The aim of this search is to identify, among 10 crystals that contain nickel, one whose density equals 8.119 g/cm³ to within 0.200 g/cm³. Each candidate was calculated individually with VASP at the PBEsol level. The following table gives the known mean atomic mass for every candidate.

```
candidate              mean atomic mass (u)
Mn4CoNiCu2Sb4 (I-42m)                  79.3
Co5Ni2Si2Ge2 (P3m1)                    55.8
TiMnNi2O6 (R3)                         31.6
VCoNiSi6 (I4mm)                        37.5
Fe3CoNi4Pd4 (Pmm2)                     73.9
Al4Ni2CuIr (Pmm2)                      60.1
NiAg (CsCl type)                       83.3
NiPtRuSi6 (Imm2)                       58.2
In2NiSn (P3m1)                        101.8
Ni8Si5Ge3 (Pm)                         51.7
```

Among crystals that contain nickel, a higher mean atomic mass has in earlier results mostly gone with a higher density. The selection of candidates was guided accordingly. We began with Ni8Si5Ge3, obtaining a density of 6.983 g/cm³. The result is under the target, so we moved to NiPtRuSi6, a crystal with a higher mean atomic mass (58.2 u). Its value is 6.652 g/cm³. Contrary to the expected trend, NiPtRuSi6 moves the result away from the target, so the mean atomic mass cannot be the sole guide. Since the result is too low, a candidate with a higher mean atomic mass was selected, namely Fe3CoNi4Pd4 (73.9 u), which gives 10.103 g/cm³. Joining the last two points by a straight line suggests a mean atomic mass of roughly 64.9 u. We therefore calculated Al4Ni2CuIr (60.1 u), the closest of those left, obtaining 7.994 g/cm³. This crystal is therefore the one sought, and the search ends here.